The effective hole mass of W2Mo2TeSe7 (P3m1) should reach 0.914 mₑ, within 0.020 mₑ. The biaxial strain in the (0001) plane needed for this is found from PBE+D3(BJ) calculations in VASP 6.6.1. Calculations are available only at the following settings: 0, +1, +2 and +3 %.

The run at 0 % comes first and gives 1.308 mₑ. A value that is too high at an extreme setting leaves one direction open. The search moves to +1 %, which gives 1.132 mₑ. The last two runs, joined by a straight line, meet the target at about +2.2 %. The run at +2 %, the nearest available, gives 1.025 mₑ. A straight line through the two latest runs gives about +3.0 %. Rounded to the nearest setting, +3 %, the run yields 0.924 mₑ. The result meets the target of 0.914 mₑ within the tolerance, so no further run is needed. The search took four runs.